The question here is at which pressure the minimum direct gap of LaAlO3 (R-3c) reaches 4.46 eV, within 0.01 eV. We answer it with SCAN calculations in VASP. Only the settings 0, 3, 6, 9 and 12 GPa were available for the runs.

At 12 GPa, the starting point, the result is 4.42 eV.

With the first run at the extreme setting and its value too low, there is no room to move outward. The search proceeds with 9 GPa and obtains 4.45 eV. This lies within the tolerance, which completes the search.